## Data for crystals of space group R3m: locating a given elastic constant C13

Calculations with SevenNet-0+D3(BJ) in SevenNet 0.13.0 are used to find, among 11 crystals of space group R3m, one whose elastic constant C13 is 30.54 GPa within 2.00 GPa. Candidates are taken one at a time. Previous calculations give the volume per atom for each of the candidates. These values are set out in the table that follows.

```json
[
  {"candidate": "LuTlAsCl", "volume per atom (Å³)": 27.4},
  {"candidate": "ZnAlAsSe", "volume per atom (Å³)": 22.6},
  {"candidate": "Al4TeSeS2", "volume per atom (Å³)": 23.9},
  {"candidate": "In2Sb2Te5Se", "volume per atom (Å³)": 29.8},
  {"candidate": "ZnGeN2", "volume per atom (Å³)": 11.7},
  {"candidate": "NbSbN2Cl2", "volume per atom (Å³)": 17.9},
  {"candidate": "BiSb3Te3Se3", "volume per atom (Å³)": 29.3},
  {"candidate": "Sc2Sb2Te5Se", "volume per atom (Å³)": 29.0},
  {"candidate": "Al2AsP", "volume per atom (Å³)": 21.5},
  {"candidate": "GaInAs2", "volume per atom (Å³)": 25.7},
  {"candidate": "Mg2Zn2CdO5", "volume per atom (Å³)": 12.9}
]
```

Earlier results for crystals of space group R3m show that those with a larger volume per atom mostly have a lower elastic constant C13. This trend, which holds for crystals of space group R3m, guides the choice of candidates.

Beginning with Al4TeSeS2, the result is 11.24 GPa. This is too low, so the next candidate has a smaller volume per atom: NbSbN2Cl2, with 17.9 Å³. It gives 29.60 GPa. This is the crystal sought, as its value is close enough to 30.54 GPa.